**Searching crystals that contain hafnium for a target effective electron mass**

Which of 9 crystals that contain hafnium has an effective electron mass of 0.94 mₑ, within 0.06 mₑ? The effective electron mass is calculated with r2SCAN+D3(BJ)-ATM in the unnamed plane-wave code, one candidate at a time. The calculations start from structures already relaxed with r2SCAN.

From earlier calculations, the band gap of every candidate is already known.

```
candidate          band gap (eV)
HfSn3O8 (C222)             3.168
HfTi3O8 (C222)             2.677
HfSi3O8 (C222)             5.380
Zr3HfO8 (C222)             4.578
ZrHf2SnO8 (R3m)            3.416
MgHfIn2O6 (P-3m1)          1.937
HfTiO4 (Pmc2_1)            3.180
ZrHf3O8 (P1)               4.652
ZrHf2SiO8 (R3m)            2.896
```

Earlier results for crystals that contain hafnium show that those with a larger band gap mostly have a larger effective electron mass, and this guides the choice. The search starts with ZrHf2SnO8, which gives 1.52 mₑ. The result is too high. Next is HfTi3O8, whose band gap is smaller at 2.677 eV, and it gives 0.73 mₑ. A straight line through the last two results puts the target at a band gap of about 2.873 eV. Of those left, ZrHf2SiO8 comes nearest (2.896 eV), and it gives 1.34 mₑ. After three runs, the search ends without a match. The results and the search rule point to a band gap between 2.677 eV and 2.896 eV, and none of the remaining untried candidates lies in that range. The closest was HfTi3O8, with 0.73 mₑ.